Among 10 crystals that contain rhodium, one with a Debye temperature of 432 K ± 4 K is to be found. SevenNet-l3i5 calculations in SevenNet 0.13.0 are made for one candidate at a time.

For reference, volume per atom is listed below for all candidates, taken from calculations made earlier.

| candidate | structure | volume per atom (Å³) |
|---|---|---|
| CoRh | Imma | 12.495 |
| NbCo2Rh | P4/mmm | 13.155 |
| PtRhRu2 | I4/mmm | 14.461 |
| Al6NiRh3IrRu | Fmmm | 13.374 |
| CoRh | Fd-3m | 12.557 |
| Al2Cu2Rh | R3m | 13.806 |
| YNiRh4 | Cmmm | 16.625 |
| CoNi2Rh | C2/m | 11.653 |
| Co5Rh | C2/m | 11.429 |
| MgZnRh4O8 | F-43m | 11.570 |

Previous calculations on crystals that contain rhodium mostly show a lower Debye temperature for those with a larger volume per atom. The search was guided accordingly.

1. For CoRh (Imma), the first candidate, a Debye temperature of 405 K is calculated.
2. Since the value is too low, a smaller volume per atom is looked for. MgZnRh4O8 (11.570 Å³) is chosen and gives 339 K.
3. For MgZnRh4O8, the value moved away from the target, contrary to the rule of thumb. The volume per atom is therefore not the only factor, and the search goes on. With the result below the target, Co5Rh is calculated next, as its volume per atom of 11.429 Å³ is smaller. This yields 433 K.

This crystal is therefore the one that was sought, and the search ends after three runs.